Adjusting the pressure to reach a target lattice parameter a in GaAl3N4 (P-4m2)

Our goal is a lattice parameter a of 3.039 Å for GaAl3N4 (P-4m2), within 0.004 Å, and the setting we can change is the pressure. We find it by running PBEsol calculations in SIESTA. Before we look for an answer, keep in mind that calculations can only be run at a fixed set of settings, namely 0, 5, 10, 15 and 20 GPa.

Our first calculation is at 0 GPa, and the result is 3.128 Å.

The value so far is too high. We know that pressure usually shortens the lattice parameters, so the next setting should lie on the side this points to. We try 5 GPa, which gives 3.103 Å.

A linear estimate from the last two runs puts the target at about 17.8 GPa. The nearest setting we can use is 20 GPa, which gives 3.040 Å.

This meets the target: at 20 GPa, the value is 3.040 Å, close enough to 3.039 Å. That took three runs.

The table below lists every run described above, in the order in which it was made.

```
pressure (GPa)  a (Å)
0               3.128
5               3.103
20              3.040
```